**Which strain along [100] under uniaxial stress brings Ta2Nb2AsP3 (Pmm2) to the target uniaxial stress?**

At which strain along [100] under uniaxial stress does the uniaxial stress of Ta2Nb2AsP3 (Pmm2) come to -5.30 GPa, within 0.50 GPa? We answer this with PET-OMat-S calculations in UPET 0.3.1. Calculations are only available at the following settings: -2.4, -1.2, +1.2 and +2.4 %.

The starting point is -1.2 %, with a result of -2.71 GPa.

So far the result is too high. We know that more stretching needs more tensile stress, and that points the search toward -2.4 %. The run with -2.4 % gave -5.43 GPa.

With that, the result is within the tolerance and the search is done.